## Tuning the density of SrTi2GeO6 (P4/mmm) by pressure

This section describes a search for the pressure that brings the density of SrTi2GeO6 (P4/mmm) to 4.923 g/cm³, with a tolerance of 0.008 g/cm³. All runs use PET-OMat-S in UPET. No setting other than 0, 2, 4 and 6 GPa can be used in a run.

The initial setting is 0 GPa, for which the calculation gives 4.867 g/cm³. The next setting is 4 GPa, since the value so far is too low and pressure raises the density. The run with 4 GPa returns 4.974 g/cm³. A linear estimate places the target at about 2.1 GPa. Since 2 GPa is the nearest setting available, the next run is made there, with a result of 4.922 g/cm³. This result is accepted as within the tolerance, and the search is concluded.

A complete record of the runs is given in the following table, ordered as they were performed.

| pressure (GPa) | density (g/cm³) |
|---|---|
| 0 | 4.867 |
| 4 | 4.974 |
| 2 | 4.922 |